Among 13 crystals of four elements, one with a band gap of 0.96 eV (tolerance 0.10 eV) is sought. The band gap is calculated candidate by candidate using HSE06@PBE in GPAW. Before these calculations, the structures had been relaxed using PBEsol. Known values of mean atomic mass for the candidates are as follows.

```
candidate           mean atomic mass (u)
Li4Mg4AsP3 (P-43m)                 24.40
AlGa2InAs4 (I-42m)                 72.62
HfSi3Ge2N8 (Cm)                    37.15
Zr2HfGeO8 (Pmm2)                   46.80
BaCdW2O8 (I-4)                     62.12
ZnHgPbTe3 (Imm2)                  142.66
LiIn2AgSe4 (I-4)                   82.54
Zn2PbSeS2 (I-4m2)                  80.18
Hf2SiGeO8 (Pm)                     48.81
Al4GaBN6 (P3m1)                    22.71
SrZr2PbO6 (Amm2)                   57.33
Cd6TeSe3S2 (Cm)                    91.92
NbSi2BiO8 (I-4m2)                  40.50
```

In earlier results for crystals of four elements, those with a higher mean atomic mass have mostly had a smaller band gap. This trend, which holds for crystals of four elements, is used to guide the choice.

The first candidate is BaCdW2O8, with a band gap of 4.46 eV. Since this lies above the target, the next candidate is ZnHgPbTe3, with a higher mean atomic mass of 142.66 u. It gives 0.91 eV. This crystal is therefore the one that was looked for, and no further candidates need checking.